Question: at which biaxial strain in the (001) plane does the density of Ni3Au3Sn2 (Pm) reach 12.75 g/cm³, within 0.01 g/cm³? Answered with PET-OMat-S calculations in UPET. Calculations can be done at -0.8, 0, +0.8 and +1.6 % only.

Starting at 0 %, the result is 12.89 g/cm³.

The value so far is too high. Since stretching a crystal usually lowers its density, the next setting is +1.6 %, which gives 12.75 g/cm³.

This is within the tolerance, so the search ends.